Finding the strain along [001] under uniaxial stress that gives Mn2SeS (C2/m) the desired volume per atom

The aim here is to find the strain along [001] under uniaxial stress at which the volume per atom of Mn2SeS (C2/m) reaches 17.30 Å³ within 0.01 Å³, using PBEsol calculations in VASP. Runs are available at -0.8, 0, +0.8 and +1.6 % and at no other settings, which means the setting in question can only be one of these.

The search begins at 0 %, where the result is 17.18 Å³. It is known that stretching a crystal usually gives it more volume. With the current value too low, this pointed the search toward +1.6 %, and the run there gave 17.30 Å³. That is close enough to 17.30 Å³ to fall within the tolerance, and no further runs were needed.